This section searches 10 crystals of four elements for one with a Young's modulus of 249.2 GPa, within 20.0 GPa, calculating one candidate at a time with PBEsol in the unnamed code. For each candidate, earlier calculations provide the volume per atom:

\begin{tabular}{lr}
\hline
candidate & volume per atom (Å³) \\
\hline
HfTi2Pb3O9 (Pmm2) & 13.171 \\
ZrTaNb2N4 (P-6m2) & 10.723 \\
La2YCu3O6 (C2/m) & 16.770 \\
GaIn5SbAs5 (P3m1) & 28.300 \\
Sc2NbSbO8 (Cm) & 13.643 \\
TiAlWC (P-6m2) & 13.193 \\
Sr5Ta2Nb2O15 (P-3m1) & 13.139 \\
InAuPdSn (P3m1) & 20.807 \\
Al6Co3PtRu2 (P4/mmm) & 12.455 \\
Ta2MoCN2 (Amm2) & 11.174 \\
\hline
\end{tabular}

Guiding the choice is a trend seen in earlier results for crystals of four elements: a larger volume per atom mostly goes with a lower Young's modulus.

Starting with HfTi2Pb3O9, the calculation gives 97.3 GPa.

The next candidate, ZrTaNb2N4, has a smaller volume per atom (10.723 Å³), as the last result was too low. It gives 497.4 GPa.

The last two results, joined by a straight line, point to a volume per atom of about 12.242 Å³. Taking Al6Co3PtRu2 (12.455 Å³), the closest remaining, gives 260.4 GPa.

Since the result falls within the tolerance of the target, this crystal is the answer and the search ends.